## Finding the share of Se replaced by Te that gives Cd4Se3S (Pmm2) a target lattice parameter b

Goal: a lattice parameter b of 8.486 Å (tolerance 0.020 Å) for Cd4Se3S (Pmm2), by adjusting the share of Se replaced by Te. Method: Stillinger-Weber in LAMMPS. I can only run calculations at the following settings: 0, 33.3, 66.7 and 100 %.

I started at 66.7 % and obtained 8.733 Å.
With the value too high and only one run done, I chose 100 % as a probe. It gave 8.915 Å.
A straight line through the last two runs reaches the target at about 22 %. The nearest available setting is 33.3 %, which gave 8.632 Å.
The last step went the right way but not far enough, so I ran 0 % next. It gave 8.481 Å.
With 8.481 Å at 0 %, the target of 8.486 Å is met after four runs.

The following table gives each run I performed, in the order in which it was done.

\begin{tabular}{lr}
\hline
share replaced (\%) & b (Å) \\
\hline
66.7 & 8.733 \\
100 & 8.915 \\
33.3 & 8.632 \\
0 & 8.481 \\
\hline
\end{tabular}